Which pressure gives W3MoS8 (P-6m2) a minimum direct gap of 1.55 eV, within 0.03 eV? To find out, we calculate the minimum direct gap with GFN1-xTB in tblite at several settings. Only the settings 0, 2, 4 and 8 GPa are open to calculation, and no values in between can be tried.

Our first calculation is made at 0 GPa. It gives 1.07 eV. Starting at an end of the range gave a value that was too low. That leaves a single direction to search in, and the next choice is 4 GPa. It yields 1.37 eV. A straight line through the last two runs reaches the target at about 6.4 GPa. The nearest setting available is 8 GPa, which gives 1.57 eV. This is within the tolerance, and the search ends here after three runs.